Task: tune the pressure until CsCl (rock salt) has a lattice parameter a of 6.62 Å, within 0.02 Å. All runs are PET-MAD-S 1.6+D3(BJ) in UPET. The available settings are limited to 0, 1, 2, 3 and 4 GPa, and the answer must be sought among these.

Starting point 0 GPa, result 6.94 Å. 1 GPa is the next setting to try, since the current value is too high and pressure usually shortens the lattice parameters. It comes out at 6.81 Å. Going by a linear estimate, about 2.5 GPa. The nearest setting is 2 GPa, giving 6.71 Å. From a straight line through the two latest results, the target should be near 2.9 GPa. At 3 GPa, the closest option, the result is 6.63 Å. This falls within the tolerance of the target, and the search ends after four runs.